## Number of layers needed for a chosen electron affinity in NiBr2 (R-3m)

At what number of layers does the electron affinity of NiBr2 (R-3m) reach 5.17 eV, within 0.01 eV? Calculations with PBE+D3(BJ) in GPAW 26.7.0 were used to find out. Bear in mind that we can only look at 1, 2, 3 and 4 layers, since those are the settings for which runs can be done here.

The search begins at 1 layer, which gives 5.10 eV. The first run sat at one end of the available settings and its value came out too low. That leaves only the settings on one side, so the next run uses 2 layers, which gives 5.17 eV. That is close enough to the target of 5.17 eV, and the search ends.